### Mean nearest-neighbour distance of KLiTa2O6 (R32) tuned by pressure

Goal: a mean nearest-neighbour distance of 2.053 Å (within 0.002 Å) for KLiTa2O6 (R32), to be reached by adjusting the pressure. All runs used r2SCAN in the unnamed code. Settings available for the runs: 0, 2, 4 and 8 GPa. Nothing in between could be run.

First run at 0 GPa: 2.076 Å. Since the value was too high and pressure usually brings the atoms closer together, the setting was moved to 2 GPa. That run gave 2.064 Å.

The last two results, joined by a straight line, put the target near 3.8 GPa. The next run was at 4 GPa, the closest available, and gave 2.054 Å. The search ended here, since the result was inside the tolerance. Total: three runs.